The question was at which strain along [0001] under uniaxial stress the Poisson's ratio of SiGe (P-3m1) would reach 0.2115, within 0.0010, and we answered it with PBEsol calculations in Quantum ESPRESSO. Only the settings 0, +1.2, +2.4 and +3.6 % are admissible for the calculations.

The first run, at 0 %, gave 0.2315.

That first run, at the outermost setting, gave a value that was too high. Nothing lay past it, so we went the other way to +1.2 %, and the result was 0.2234.

Going by a straight line through the two latest results, the target sat at roughly +3.0 %. The closest setting on offer was +2.4 %, which came out at 0.2153.

That step went the right way but not far enough, so we went further, to +3.6 %. It gave 0.2087.

We had bracketed 0.2115 between the neighbouring settings +2.4 % and +3.6 %, but both results missed it by more than the tolerance. +3.6 % was the closer, with 0.2087. If we drew a straight line between the two, it met the target at around +3.1 %.

The runs we described are gathered here in the order in which we carried them out.

```
strain (%),Poisson's ratio
0,0.2315
1.2,0.2234
2.4,0.2153
3.6,0.2087
```